**How the biaxial strain in the (001) plane can be chosen to give FePt3 (Cmmm) a set mean nearest-neighbour distance**

Using MEAM in LAMMPS 22 Jul 2025, we search for the biaxial strain in the (001) plane at which the mean nearest-neighbour distance of FePt3 (Cmmm) equals 2.6550 Å to within 0.0050 Å. The calculations, however, can be carried out only at 0, +1.5, +3 and +4.5 %, so any answer has to come from among these settings.

We begin at 0 %, where the calculation yields 2.7182 Å. The first run was made at one end of the range of settings, and its value came out too high. Only settings on one side of it are left to try, so we turn next to +1.5 %, which gives 2.6940 Å. If we draw a straight line through the last two results, it meets the target at roughly +3.9 %. We therefore run at +4.5 %, the closest setting available, and obtain 2.6280 Å. Fitting a straight line to the last two points, we expect the target at about +3.3 %, so the next run is at +3 %, the nearest available setting. It yields 2.6583 Å. This meets the target of 2.6550 Å within the tolerance, which brings the search to an end.